The goal is a film height of 3.30 Å for WSeS (single layer), within 0.01 Å. We look for the biaxial strain in its plane that gives it. The runs use PBE in Quantum ESPRESSO 7.5. The catch is that runs exist for -2, -1, 0, +1 and +2 % and for nothing in between.

The first run is at 0 %. It gives 3.25 Å. Too low. With only one point, the direction is unclear. A second run at -1 % gives 3.28 Å. Use the last two points for a linear estimate. That gives about -1.7 %. The available setting nearest to it is -2 %, with 3.30 Å. That meets the target. At -2 % the value is 3.30 Å. It took three runs.